Finding the share of Ni replaced by Pt that gives MnFeNi5Pd (Amm2) the volume per atom we want

Suppose we want the volume per atom of MnFeNi5Pd (Amm2) to be 13.73 Å³, give or take 0.20 Å³. What share of Ni replaced by Pt is needed? Calculations with PBE, using VASP 6.6.1, will tell us. You cannot pick any setting you like, though. A run can be carried out at 0, 40, 60, 80 and 100 % only.

A first run at 40 % returns 13.22 Å³. This is below the target. To see which way to move, we need a second run, so we try 60 % and get 13.84 Å³. This is near enough to 13.73 Å³, so we stop after two runs.